The task: find among 12 crystals of four elements one whose band gap is 1.512 eV, within 0.100 eV. I worked through the candidates one at a time with LDA in ABINIT 10.8.3. The geometries were relaxed beforehand, using r2SCAN. For every candidate, the mean atomic mass is already known:

```
candidate	structure	mean atomic mass (u)
SiGe4SnN8	Pm	39.24
Ba2ScTaO6	P4/mmm	59.66
K2TaNbO6	P4/mmm	44.80
TaNbVN3	P3m1	61.14
TaNbW2O8	Cmm2	64.13
TiGe4SnO12	C2	36.06
Cs6CuAgO2	P-6m2	100.09
TiAlWMo	P4mm	88.66
Ba2ScTaO6	Pmm2	59.66
TaCrAlC	P-3m1	67.98
Ti6Nb2Si7Ge	Pmmm	46.39
CaTiPb2O6	P4mm	59.83
```

In earlier results for crystals of four elements, a higher mean atomic mass is mostly paired with a smaller band gap. I used that pattern to decide which candidate to try.

The search opens with TaNbVN3, whose band gap turns out to be 0.000 eV. Since the value is too low, I chose SiGe4SnN8, with a mean atomic mass of 39.24 u, which is lower. The result is 1.939 eV. A linear estimate points to a mean atomic mass of roughly 44.06 u. Among the remaining crystals, K2TaNbO6 is closest at 44.80 u, and its result is 1.547 eV. This is the crystal I was looking for, and the search ends after three runs.